In2TeC (R-3m): finding the pressure that gives a chosen lattice parameter a

The task is to find the pressure that gives In2TeC (R-3m) a lattice parameter a of 3.6848 Å, to within 0.0010 Å. The lattice parameter a is calculated with PBE in VASP 6.6.1. Calculations can be run only at the settings 0, 0.5, 1 and 1.5 GPa.

A first calculation at 1 GPa gives 3.6765 Å. The value so far is too low. It is known that pressure usually shortens the lattice parameters. The next setting is therefore 0 GPa, on the side this points to. It gives 3.6925 Å.

The last two runs define a straight line. It meets the target at roughly 0.48 GPa, so the next run is at 0.5 GPa. The value is 3.6843 Å. This lies within the tolerance. The search ends here.